At which biaxial strain in the (001) plane does ZrTi2Pb3O9 (Pmm2) reach a mean nearest-neighbour distance of 2.0221 Å, to within 0.0006 Å? This is settled by PET-MAD-S 1.6 calculations run in UPET 0.3.1. We can run at -1, -0.5, 0, +0.5 and +1 %, with nothing in between.

Starting point 0 % yields 2.0174 Å.

Because stretching a crystal usually moves its atoms apart, a value that is too low means stepping toward +0.5 %. Result: 2.0204 Å.

From the last two runs, a linear estimate gives roughly +0.78 %. The closest setting that can be run is +1 %, and it yields 2.0233 Å.

Neither +0.5 % nor +1 % comes within tolerance of the target, although the two neighbours bracket 2.0221 Å. Of the two, +1 % is closer, at 2.0233 Å. By linear interpolation the target would sit at about +0.79 %.